Here we search for the pressure that brings the volume per atom of WSnSe4 (P2/m) to 23.117 Å³ within 0.100 Å³, using rev-vdW-DF2 in VASP 6.6.1. The available settings are 0, 1, 2 and 4 GPa, and no others can be used for a run.

We begin with 0 GPa, which gives 23.968 Å³. The current value is too high, and since pressure lowers the volume per atom, we choose 1 GPa for the next run. It yields 23.341 Å³. The last step went the right way but not far enough, so we go further, to 2 GPa. This gives 22.847 Å³. Here the search ends without a match. The results for 1 GPa and 2 GPa lie on either side of 23.117 Å³, and both are outside the tolerance. The better of the two is 1 GPa, at 23.341 Å³. Linear interpolation puts the target at about 1.5 GPa.